# A target bulk modulus among crystals that contain silicon

We search 10 crystals that contain silicon for a bulk modulus of 165.4 GPa, within 7.0 GPa. Candidates are calculated one by one with r2SCAN in VASP 6.6.1.

Each candidate's formation energy, taken from earlier calculations:

```json
[
  {"candidate": "Zr2SiGeO8", "structure": "I-4m2", "formation energy (eV/atom)": -3.14},
  {"candidate": "Cu2HgSiTe3S", "structure": "Cm", "formation energy (eV/atom)": -0.22},
  {"candidate": "ZrHfSi4", "structure": "P-1", "formation energy (eV/atom)": -0.61},
  {"candidate": "HfSi", "structure": "Cmcm", "formation energy (eV/atom)": -0.85},
  {"candidate": "ZrSiGeSnO8", "structure": "I-4m2", "formation energy (eV/atom)": -2.58},
  {"candidate": "AlSiCN", "structure": "P3m1", "formation energy (eV/atom)": -0.99},
  {"candidate": "Si2GeSn", "structure": "Fmm2", "formation energy (eV/atom)": 0.19},
  {"candidate": "NiIrSi4", "structure": "P4/mmm", "formation energy (eV/atom)": -0.47},
  {"candidate": "CoSi2", "structure": "fluorite", "formation energy (eV/atom)": -0.42},
  {"candidate": "Ba2Si", "structure": "antifluorite", "formation energy (eV/atom)": -0.38}
]
```

For crystals that contain silicon, earlier results show that a higher formation energy mostly goes with a lower bulk modulus. This guides the choice.

The first candidate is Cu2HgSiTe3S. Its bulk modulus comes out as 53.9 GPa. The value is too low. Next comes AlSiCN, whose formation energy is lower, at −0.99 eV/atom. It gives 217.6 GPa. With a straight line through the last two results, we expect the target near a formation energy of −0.74 eV/atom. We take HfSi (−0.85 eV/atom) and get 163.1 GPa. So HfSi is the answer, with 163.1 GPa. In total, three runs were needed.